The minimum direct gap of Si3Ge3N8 (Pm) as a function of strain along [001] under uniaxial stress, with a search for a target value

At which strain along [001] under uniaxial stress does the minimum direct gap of Si3Ge3N8 (Pm) reach 3.17 eV, within 0.01 eV? I answer this with PBEsol calculations in GPAW 26.7.0. I can give results for -1, -0.5, 0, +0.5 and +1 % only, since these are the settings at which runs are possible.

I start at +0.5 %, which gives 3.20 eV. As the value is too high and one run leaves the direction open, my second run is at +1 %, with 3.17 eV. This falls within the tolerance, so I ended the search.